I want the share of Ca replaced by Sr that brings the Debye temperature of CaS (rock salt) to 391 K, within 7 K, and I find it through PET-OMAD-S calculations in UPET. Runs are possible at 0, 25, 50, 75 and 100 %, and at no settings outside this list.

The first run, at 0 %, gives 454 K.

Because the first run, at the end of the range, gave a value that was too high, I could only move in one direction. I chose 50 % and obtained 377 K.

The results at 0 % and 50 % bracket the target. A run at 25 %, in between, gives 410 K.

Between the neighbouring settings 25 % and 50 % the result passes 391 K, but it lands within the tolerance at neither. The nearest result is 377 K, at 50 %. A straight-line estimate places the target at about 39 %.